For CoCuAg2 (C2/m), we look for the thickness of a film with (010) faces that brings the surface energy to 1.32 J/m², to within 0.01 J/m², using PBEsol calculations in VASP. For this, the options are 4, 5.4, 6.7 and 8 Å, with nothing outside that list.

The first run, at 5.4 Å, gives 1.36 J/m². This is too high, and the right direction is not yet known. At 8 Å, the second run gives 1.30 J/m². One result is on each side of the target, at 5.4 Å and 8 Å. The run at 6.7 Å in between comes out at 1.32 J/m². At 6.7 Å the result is 1.32 J/m², which meets the target of 1.32 J/m². That took three runs.

The table below lists every run described above, in the order in which it was made.

```
thickness (Å)  surface energy (J/m²)
5.4                             1.36
8                               1.30
6.7                             1.32
```